For Ba2Bi2O5 (P2_1/c), the pressure is adjusted until the density comes to 7.706 g/cm³, within 0.040 g/cm³. The density is calculated with SevenNet-l3i5 in SevenNet. Runs are available only at 0, 1.5, 3 and 4.5 GPa.

The first run, at 0 GPa, gives 7.137 g/cm³.

So far the result is too low. Because pressure raises the density, the search moved to 3 GPa. That run gave 7.702 g/cm³. The target of 7.706 g/cm³ is reached within the tolerance. The search ends here after two runs.